There are 9 crystals of space group Pmm2 that contain arsenic to choose from, and the target is a minimum direct gap of 0.59 eV, within 0.04 eV. Each candidate gets its own PBEsol calculation in GPAW.

As a starting point, here is the formation energy of each candidate from earlier calculations.

```
candidate   formation energy (eV/atom)
Al8SbAs7                        -0.379
GaB3SbAs3                        0.130
GaInAsP                         -0.257
Ga5InAs6                        -0.284
Al8BiAs7                        -0.340
Al4SbAs3                        -0.338
SrCaAsI                         -1.156
Al5InAs4P2                      -0.421
Al3GaAs2P2                      -0.457
```

For crystals of space group Pmm2 that contain arsenic, earlier calculations suggest that the minimum direct gap is mostly smaller when the formation energy is higher. The choice of candidates follows that trend. To begin, GaB3SbAs3 is calculated. Its minimum direct gap is 0.28 eV. Below the target, then. Next in line is Ga5InAs6, chosen for its lower formation energy of -0.284 eV/atom, and it gives 0.19 eV. Against expectation, Ga5InAs6 lands further from the target. Clearly formation energy alone does not decide the outcome, and the search continues. To bring the value up, a crystal with a lower formation energy is chosen: Al3GaAs2P2, at -0.457 eV/atom. It gives 1.35 eV. By a linear estimate from the last two results, the target lies near a formation energy of -0.344 eV/atom. The closest remaining candidate is Al8BiAs7, at -0.340 eV/atom, which yields 0.56 eV. This is the crystal the search was looking for, found after four runs.